This entry searches 11 crystals that contain iron for a mean nearest-neighbour distance of 1.88 Å within 0.03 Å, calculating one candidate at a time by PBE in VASP 6.6.1.

Known beforehand is the mean atomic mass of each candidate. It is listed here.

```
candidate,mean atomic mass (u)
Fe4Te3S (I4mm),79.8
FeCo (Amm2),57.4
Fe5Ni (R-3m),56.3
MnFeCo6 (P4/mmm),58.0
HfFe (WC type),117.2
Fe2Co2NiPt (Amm2),80.6
LiMnFeO4 (Imma),26.0
YFeNi4C8 (F-43m),34.0
FeAuTe2 (P-3m1),127.0
Fe3Sb (Cu3Au type),72.3
FeNiAuPt (Pmmm),126.6
```

Earlier results for crystals that contain iron show that those with a higher mean atomic mass mostly have a larger mean nearest-neighbour distance, and I use this to guide the choice. I start with FeCo and obtain 2.44 Å. Too high. I therefore pick YFeNi4C8, whose mean atomic mass is lower at 34.0 u, and obtain 1.86 Å. This is the crystal I was looking for.